The aim was to find the share of N replaced by P at which the mean nearest-neighbour distance of Si5GeN8 (Pm) reached 1.7468 Å, within 0.0300 Å. Calculations with PET-OMat-S in UPET were used to answer this. The set of settings at which runs could be made was restricted to 0, 25, 87.5 and 100 %.

Starting at 87.5 %, the calculated value was 2.1210 Å. Being too high, the first result alone did not indicate which way to move. A second run at 0 % gave 1.7491 Å. This was within the tolerance of the target, and the search ended after two runs.